A target volume per atom among crystals that contain nitrogen

Target: a volume per atom of 23.591 Å³, within 0.200 Å³. Candidates: 14 crystals that contain nitrogen. Each is calculated in turn with PBEsol, using VASP. Known beforehand is the mean atomic mass of every candidate:

```
candidate           mean atomic mass (u)
Ti3NbMoN5 (I4mm)                   40.25
Al2B3N5 (C2)                       15.64
AlB5As2N4 (Cm)                     23.91
SiCN2 (Pmn2_1)                     17.03
CrWMoN3 (R32)                      62.30
Zr2Hf2CN3 (P-6m2)                  74.18
InAlN2 (C2)                        42.45
Sc2GaN3 (Pm)                       33.61
Sc2AlIn2N5 (Cm)                    41.66
ZrMo5N6 (P-3m1)                    54.58
TiWN (P4/nmm)                      81.90
Al3InN4 (Pm-3m)                    31.47
Cd4SbBr2N (I-4m2)                  93.15
Zr4Ta4SiCN4 (C222)                 84.63
```

For crystals that contain nitrogen, a higher mean atomic mass has mostly gone with a larger volume per atom in earlier results, and the choice follows this.

The search starts with AlB5As2N4, which gives 12.079 Å³.

Too low, so next a crystal with a higher mean atomic mass: Cd4SbBr2N, at 93.15 u. It gives 23.463 Å³.

This is the crystal sought, and the search stops here after two runs.